## Finding a target effective hole mass among crystals that contain nitrogen

We search 12 crystals that contain nitrogen for one whose effective hole mass equals 1.318 mₑ within 0.040 mₑ. Each candidate in turn gets a calculation with PBEsol in VASP. The following table collects the minimum direct gap of the candidates, as earlier calculations give it.

| candidate | structure | minimum direct gap (eV) |
|---|---|---|
| Sc3Al2InN6 | P31m | 2.44 |
| LaTiNO2 | Pmma | 0.72 |
| SiGe3Sn2N8 | Cm | 1.14 |
| AlCdNO | Pmc2_1 | 1.48 |
| Zr2SiN4 | Imma | 0.95 |
| SrMg2N2 | P-3m1 | 1.81 |
| AlGaB3N5 | R3m | 3.32 |
| CuTeCN | R3m | 1.56 |
| HfSi5N8 | F-43m | 3.38 |
| GePN3 | Amm2 | 1.06 |
| Al4GaIn7N12 | P3m1 | 0.46 |
| Sc2AlGa3PN5 | P3 | 2.28 |

Earlier results for crystals that contain nitrogen show that those with a larger minimum direct gap mostly have a larger effective hole mass, and this guides the choice of the next candidate.

The first candidate, CuTeCN, gives 0.316 mₑ. This is too low, so the next candidate has a larger minimum direct gap: AlGaB3N5, with 3.32 eV. It gives 0.974 mₑ. The value falls short, so the search moves to a larger minimum direct gap. HfSi5N8, at 3.38 eV, returns 1.354 mₑ. That matches the target of 1.318 mₑ, and the search stops after three runs.